### Locating a target longitudinal speed of sound within a set of crystals of space group R3m

The aim was to identify, among 10 crystals of space group R3m, a crystal whose longitudinal speed of sound is 5.52 km/s to within 0.20 km/s, with each candidate calculated in turn by MACE-MPA-0 in MACE. The following table lists the mean atomic mass, already known, for each of the candidates.

| candidate | mean atomic mass (u) |
|---|---|
| LaYCO | 64 |
| Cu4GeP10 | 42 |
| MgSc2O4 | 25 |
| ZnCuO2 | 40 |
| SiPb3 | 162 |
| Ge3Sn2Te4Se | 104 |
| Al5P4N | 27 |
| Sn4SeSO6 | 57 |
| Si5Ge3Sn2 | 60 |
| HfTiC | 79 |

In earlier results for crystals of space group R3m, crystals with a higher mean atomic mass mostly had a lower longitudinal speed of sound, which guides the selection here.

1. For the first candidate, SiPb3, the calculation gives 2.37 km/s.
2. With the result below the target, we turned to Ge3Sn2Te4Se, whose mean atomic mass of 104 u is lower, and found 2.74 km/s.
3. Since the result falls short of the target, we moved to a lower mean atomic mass and calculated ZnCuO2 (40 u), obtaining 5.22 km/s.
4. A linear estimate from the last two results places the target near a mean atomic mass of 32 u. The closest remaining candidate is Al5P4N, with 27 u. It gives 7.97 km/s.

The search therefore concludes without finding a suitable crystal. According to the guiding rule and the values obtained so far, the mean atomic mass of the wanted crystal should lie between 27 u and 40 u, but every untried candidate lies outside this window. The nearest value, 5.22 km/s, was found for ZnCuO2.